InB7N8 (Cmm2): choosing the pressure to reach a given lattice parameter c

I searched for the pressure at which the calculated lattice parameter c of InB7N8 (Cmm2) equals 4.567 Å within 0.001 Å. All runs used rev-vdW-DF2 in VASP. Only a fixed set of settings could be run, namely 0, 2, 4 and 8 GPa.

A first run at 0 GPa resulted in 4.582 Å. It is known that pressure usually shortens the lattice parameters. Because the current value was too high, this pointed to 2 GPa as the next setting, and the run there gave 4.574 Å.

From a straight line through the previous two runs, I estimated about 3.7 GPa. The nearest setting available was 4 GPa, where the value came out as 4.567 Å. The result meets the target of 4.567 Å within the tolerance, which ended the search after three runs.